**Matching a set mean nearest-neighbour distance: survey of crystals of three elements**

Which of 9 crystals of three elements has a mean nearest-neighbour distance of 1.6975 Å, within 0.0400 Å? Candidates are calculated one by one, using r2SCAN in VASP. Each candidate's mean atomic mass is known in advance, as shown here.

| candidate | structure | mean atomic mass (u) |
|---|---|---|
| Al4SbP3 | Cm | 40.3 |
| NiAg5Sn2 | Pmm2 | 104.4 |
| MgSn7O8 | R3m | 61.5 |
| SrAlGa | P-6m2 | 61.4 |
| LaYO3 | Pnma | 55.2 |
| ZnSnO2 | Imma | 54.0 |
| B2PN | Pmn2_1 | 16.7 |
| V2MoO8 | Cmm2 | 29.6 |
| Tl2SiF6 | Fm-3m | 61.2 |

In crystals of three elements, earlier calculations show the mean nearest-neighbour distance tending to be larger when the mean atomic mass is higher. Candidates are chosen with this in mind.

The first candidate is MgSn7O8, with a mean nearest-neighbour distance of 2.1380 Å.

Since the value is too high, the search moves to a lower mean atomic mass and takes Al4SbP3 (40.3 u), which yields 2.3998 Å.

The result for Al4SbP3 moved away from the target, contrary to the rule of thumb, so the mean atomic mass is not the only factor at work. Being too high, this points towards a lower mean atomic mass. The candidate B2PN, with a mean atomic mass of 16.7 u, gives 1.6817 Å.

This crystal fits the target, and the search stops here.